# Screening films with (11-20) faces for a chosen value of the surface energy

Here the search runs over 10 films with (11-20) faces, seeking a surface energy of 1.02 J/m² within 0.10 J/m². We compute one candidate at a time, with LDA in VASP 6.6.1.

The following table collects the mean nearest-neighbour distance of the candidates, as found in earlier calculations.

| candidate | crystal structure | film | mean nearest-neighbour distance (Å) |
|---|---|---|---|
| Al4CuRu(11-20) | R-3m | 6.1 Å | 2.4425 |
| MoN(11-20) | P6_3/mmc | 4.2 Å | 2.0469 |
| PtBi(11-20) | NiAs type | 8.7 Å | 2.7287 |
| AlGa2P3(11-20) | P3m1 | 5.7 Å | 2.3200 |
| SiPbC2(11-20) | P3m1 | 6.8 Å | 1.9165 |
| Li5Br2Cl3(11-20) | R-3m | 5.4 Å | 2.4558 |
| MgZn2O3(11-20) | P3m1 | 4.8 Å | 1.8688 |
| MgSnSeS(11-20) | R3m | 7.8 Å | 2.5132 |
| TaMoC2(11-20) | P-6m2 | 5.9 Å | 2.0663 |
| Al3GaAsP3(11-20) | R3m | 3.9 Å | 2.2939 |

Among films with (11-20) faces, a larger mean nearest-neighbour distance has mostly gone together with a lower surface energy in earlier results, and we use this to choose. Our first choice is MgZn2O3(11-20). Its surface energy is 1.40 J/m². The result lies above the target. We therefore move to SiPbC2(11-20), with a larger mean nearest-neighbour distance of 1.9165 Å, and obtain 1.33 J/m². That is too high, so next we take a crystal with a larger mean nearest-neighbour distance: MoN(11-20), whose mean nearest-neighbour distance is 2.0469 Å. It gives 2.90 J/m². The result for MoN(11-20) moved away from the target, against the rule of thumb, so the mean nearest-neighbour distance is evidently not all that counts. We continue the search. To bring the value down, we pick Li5Br2Cl3(11-20), whose mean nearest-neighbour distance of 2.4558 Å is larger. This yields 0.46 J/m². The linear estimate from the last two results places the target near a mean nearest-neighbour distance of 2.3620 Å. The closest remaining candidate is AlGa2P3(11-20), at 2.3200 Å, which yields 1.08 J/m². This result is within the tolerance of the target value, so the search stops, having needed five runs.